The question here is at which shear strain between [001] and [100] the minimum direct gap of MgH2 (rutile) reaches 4.20 eV, to within 0.01 eV. We answer it with PBEsol calculations in GPAW 26.7.0. Only the settings 0, +2.25, +4.5 and +6.75 % are available for runs.

The first run, at +4.5 %, gives 4.30 eV.

The value is too high, but one run alone does not tell us which way to move. A second run at +6.75 % gives 4.20 eV.

That is close enough to the target of 4.20 eV, and the search stops after two runs.